## Finding the number of layers that gives GaSe (P6_3/mmc) the wanted band gap

The goal is a band gap of 1.27 eV for GaSe (P6_3/mmc), with a tolerance of 0.05 eV, and the setting we vary is the number of layers. Each run is a PBE+D3(BJ) calculation in GPAW 26.7.0. Runs exist for 1, 2, 3 and 4 layers. Those are the only settings we can pick from.

We start at 1 layer and get 2.06 eV. So the opening run was at the edge of the range, and it gave too high a value. There is no room to go further out, which means every remaining candidate is on one side. We take 2 layers next and get 1.53 eV. We're closer but still short of the target, so we go on to 4 layers. That gives 1.16 eV. The runs at 2 layers and 4 layers lie on either side of the target. A setting in between, 3 layers, gives 1.29 eV. This is close enough to the target of 1.27 eV, and we can stop.

Putting it all together, this table shows each run in the sequence we did them.

```
layers  band gap (eV)
1                2.06
2                1.53
4                1.16
3                1.29
```